To find the thickness of a film with (0001) faces that brings the mean nearest-neighbour distance of Li3Bi (P6_3/mmc) to 2.7472 Å (within 0.0020 Å), a series of PET-MAD-S 1.6 calculations was run in UPET. Runs are available only at 4.3, 8.5, 12.8 and 17 Å.

First, at 12.8 Å: 2.7407 Å. Since the value is too low and the direction is not yet known, a second run was made at 17 Å. It gives 2.7465 Å. The result meets the target (2.7472 Å) within tolerance. Search complete.